## Biaxial strain in the (001) plane required for a target volume per atom in Ta2NbSi6 (C222)

The task is to find the biaxial strain in the (001) plane at which the volume per atom of Ta2NbSi6 (C222) reaches 14.20 Å³, within 0.05 Å³. This is determined by calculations with PBEsol in VASP. Settings other than -1, 0, +1 and +2 % cannot be run.

The first run, at 0 %, gives 14.34 Å³.

Stretching a crystal usually gives it more volume, and the value so far is too high. The next run accordingly uses -1 % and yields 14.10 Å³. Settings -1 % and 0 % are adjacent among those available, and the target of 14.20 Å³ lies between their results. Neither result is within the tolerance. The closest is that of -1 %, at 14.10 Å³. Linear interpolation between the two results reaches 14.20 Å³ at about -0.6 %.